**Screening crystals that contain niobium for a given formation energy**

The task is to pick out, from 11 crystals that contain niobium, a crystal whose formation energy is −1.29 eV/atom within 0.07 eV/atom. Candidates are run one after another with PBEsol in GPAW.

Table of mean nearest-neighbour distances for the candidates, taken from earlier calculations:

```
candidate	structure	mean nearest-neighbour distance (Å)
TaNbMo2	P4/mmm	2.7645
Sr2TiNbO6	I4/m	2.1125
Zr3NbN4	P4/mmm	2.2280
ZrNbC2	P3m1	2.1444
Ti3Nb3Si2C4	P3m1	2.2292
Nb8Ni2SiSn	P422	2.5502
TaNbP2	Imm2	2.5145
NbCoCuAg	Pmmm	2.5209
NbAl5Ni4	P4/mmm	2.5135
TiNbCu6	Pmm2	2.5220
NbWC2	Imm2	2.1884
```

In earlier results for crystals that contain niobium, a higher formation energy was mostly found together with a larger mean nearest-neighbour distance. This steers the choice.

For NbCoCuAg, taken first, the calculated formation energy is 0.21 eV/atom. Since the last result is too high, tried NbWC2 (a smaller mean nearest-neighbour distance, 2.1884 Å) and got −0.23 eV/atom. Going to a smaller mean nearest-neighbour distance because the value is too high: Sr2TiNbO6, mean nearest-neighbour distance 2.1125 Å, result −3.11 eV/atom. Linear estimate from the last two results: target near a mean nearest-neighbour distance of 2.1605 Å. Closest remaining candidate is ZrNbC2 (2.1444 Å). Result: −0.24 eV/atom. Search closed without a match. Going by the results so far and the rule used to guide the search, the crystal sought should have a mean nearest-neighbour distance between 2.1125 Å and 2.1444 Å, but none of the untried candidates falls in that range. Closest result: ZrNbC2, at −0.24 eV/atom.